Calculations with r2SCAN, performed in VASP, are used to determine the share of Zn replaced by Mg at which the band gap of Zn5HgSe2S4 (Cm) equals 1.53 eV to within 0.03 eV. Calculations are available only at the following settings: 0, 20, 60, 80 and 100 %.

The search begins at 80 %, where the result is 2.01 eV.

The value is too high. Since one run alone does not indicate the direction, a further calculation is performed at 100 %. It yields 2.06 eV.

This step went in the wrong direction, so the search turns to 60 %, on the opposite side. The result is 1.79 eV.

A linear estimate from the two latest runs gives approximately 21 %. The nearest available setting is 20 %, where the result is 1.53 eV.

With this result inside the tolerance, the search is complete after four runs.